The task is to find the biaxial strain in the (0001) plane at which the band gap of SiC4 (R3m) reaches 0.30 eV, within 0.05 eV. We answer this with GFN1-xTB calculations in tblite. Runs can only be done at the following settings: -2, -1, 0, +1 and +2 %.

Starting at 0 %, we obtain 0.85 eV.
That is too high. One run does not tell us which way to go, so we make a second run at +1 %, which gives 1.09 eV.
A linear estimate from the last two runs points to about -2.3 %. We take -2 %, the closest available setting, and get 0.32 eV.
That falls within the tolerance, so the search is finished.